For Sb2Te2Se (single layer), I searched for the biaxial strain in its plane that brings the film height to 7.100 Å ± 0.006 Å. All runs used SevenNet-l3i5 in SevenNet. The available settings are limited to -0.5, 0, +0.5 and +1 %, and I have no runs at any other value.

I began with a run at 0 %, which gave 7.147 Å.

The value is above the target. To find the direction, I tried +1 %, which gave 7.061 Å.

From a straight line through the last two runs I expected the target near +0.55 %. The run at +0.5 %, the nearest setting, gave 7.104 Å.

The result lies within the tolerance of the target, so no further runs are needed.